Screening point defects in crystals that contain zinc by defect formation energy

Among 9 point defects in crystals that contain zinc, we look for a defect formation energy of 3.018 eV within 0.060 eV, computing each candidate with LDA in GPAW. The following table gives the outward shift of the neighbours of the candidates, as obtained in earlier calculations.

```
candidate   crystal structure                                                                                defect  mean outward shift of neighbours (Å)
ZnGa2Se2S2               Cmm2                                                          Se vacancy, cell of 27 atoms                                -0.126
ZnS                    P6_3mc                                            Zn vacancy (site 2 of 3), cell of 35 atoms                                -0.102
Zn5TeC2                 P-62m    Zn vacancy (site 2 of 2), −2% biaxial strain in the (0001) plane, cell of 23 atoms                                -0.008
ZnCdSe2                 P-4m2                                                          Cd vacancy, cell of 31 atoms                                -0.253
Zn2Cd2SeS3               Pmm2                                   S vacancy (next to 2 Cd and 2 Zn), cell of 31 atoms                                -0.220
Mg2ZnO3                 P-3m1  O vacancy (next to 6 Mg), +1.2% biaxial strain in the (0001) plane, cell of 23 atoms                                 0.016
ZnSiN2                   P3m1                                                          Zn vacancy, cell of 35 atoms                                 0.011
ZnSiAsP                   R3m                                                          Zn vacancy, cell of 27 atoms                                -0.255
Na2Zn3Te4               P-43m                                            Na vacancy (site 1 of 2), cell of 35 atoms                                -0.260
```

Earlier results for point defects in crystals that contain zinc show that those with a larger outward shift of the neighbours mostly have a higher defect formation energy. This guides the choice of the next candidate.

We begin with the S vacancy in Zn2Cd2SeS3 and find 3.236 eV.

This is too high, so we take a crystal with a smaller outward shift of the neighbours next: the Cd vacancy in ZnCdSe2, whose outward shift of the neighbours is -0.253 Å. It gives 3.046 eV.

With its value inside the tolerance around the target of 3.018 eV, this crystal completes the search after two runs.